### Finding the biaxial strain in the (100) plane that gives Si3Ge3N8 (Pm) the mean nearest-neighbour distance I want

The aim is to locate the biaxial strain in the (100) plane for which the mean nearest-neighbour distance of Si3Ge3N8 (Pm) comes to 1.764 Å within 0.001 Å, using PBE in GPAW 26.7.0. We can run the calculation at -2.4, -1.2, 0, +1.2 and +2.4 % and at no other setting.

At 0 %, the first result is 1.779 Å.

The value so far is too high, and since stretching a crystal usually moves its atoms apart, the next setting to try is −1.2 %, which gives 1.772 Å.

A straight line through the last two runs reaches the target at about −2.6 %. The nearest available setting is −2.4 %, which gives 1.765 Å.

That meets the target within the tolerance, so we can stop here.